**A target formation energy among crystals of space group P6_3mc that contain carbon**

The question here is which of 10 crystals of space group P6_3mc that contain carbon has a formation energy of -0.303 eV/atom, within 0.050 eV/atom. The formation energy is calculated with rev-vdW-DF2 in VASP, one candidate at a time.

We already have the mean nearest-neighbour distance of every candidate from earlier calculations. These values are:

| candidate | mean nearest-neighbour distance (Å) |
|---|---|
| HfSiC2 | 1.9717 |
| ZrSiC2 | 1.9787 |
| TiSiC2 | 1.9363 |
| Si4GeC3 | 1.9574 |
| GePb4C3 | 2.3706 |
| GeSn3C2 | 2.2812 |
| GePb3C2 | 2.3947 |
| NbSiC2 | 1.9618 |
| Si3GeC2 | 1.9803 |
| SiC | 1.8919 |

For crystals of space group P6_3mc that contain carbon, earlier results suggest that a larger mean nearest-neighbour distance usually comes with a higher formation energy, and the search follows this.

First we calculate GePb3C2, which gives 1.190 eV/atom.

The value is too high, which points to a smaller mean nearest-neighbour distance. The next choice, TiSiC2 at 1.9363 Å, yields -0.133 eV/atom.

Since the result exceeds the target, the next choice is SiC, whose mean nearest-neighbour distance of 1.8919 Å is smaller. It yields -0.286 eV/atom.

This crystal is the one the search was for. It took three runs to find it.